Matching a target volume per atom of CuScO2 (P-6m2) through adjustment of the pressure

At which pressure does the volume per atom of CuScO2 (P-6m2) come to 12.04 Å³, within a tolerance of 0.03 Å³? Calculations with PBE, carried out in Quantum ESPRESSO 7.5, are used to answer this. Runs were possible at 0, 2.5, 5 and 7.5 GPa only, and the discussion below is confined to these settings.

As a starting point, the calculation at 0 GPa gives 12.46 Å³. At 2.5 GPa, the calculation gives 12.23 Å³. This setting was selected because the preceding value was too high and because pressure lowers the volume per atom.

A straight line through the last two results reaches the target at about 4.6 GPa. The nearest available setting is 5 GPa, which gives 12.05 Å³. With this result, the target of 12.04 Å³ is met within the tolerance, and the search concludes after three runs.